Si2Sn (Cm): reaching a target volume per atom by varying the strain along [100] under uniaxial stress

This search concerns Si2Sn (Cm). We want its volume per atom to come to 25.03 Å³, within 0.01 Å³, by choosing the strain along [100] under uniaxial stress. Each setting is calculated with GFN1-xTB in tblite. The calculations can be done only at 0, +1.2, +2.4 and +3.6 %.

We begin with +1.2 %. This gives 24.86 Å³.

The result so far is too low. We know that stretching a crystal usually gives it more volume. So the next run uses +3.6 %. It gives 25.03 Å³.

The value lies within the tolerance. We stop after two runs.